Which of 11 crystals of space group P-6m2 has a transverse speed of sound of 1.55 km/s, within 0.10 km/s? The transverse speed of sound is calculated for one candidate at a time, with r2SCAN in VASP.

Listed below, for each candidate, is the mean nearest-neighbour distance as obtained in earlier calculations.

```
candidate,mean nearest-neighbour distance (Å)
Sn2SbI,3.18
Os7Re,2.68
Sc7Ti,3.16
TaMoN2,2.21
OsRe7,2.73
BaAlGe,2.88
NbMoN2,2.18
KSnPBr2,2.78
BaAlSn,3.03
Ba2Ag2BiSb,3.12
InAg3,2.90
```

In the earlier results for crystals of space group P-6m2, the transverse speed of sound was mostly lower for crystals whose mean nearest-neighbour distance is larger. This trend guided the order in which candidates were examined.

Sc7Ti is calculated first. A transverse speed of sound of 3.10 km/s is obtained. The last value lies above the target. Moving to a larger mean nearest-neighbour distance, Sn2SbI (3.18 Å) is calculated, and 1.62 km/s is obtained. The target of 1.55 km/s is matched within the tolerance by this crystal, and the search was closed after two runs.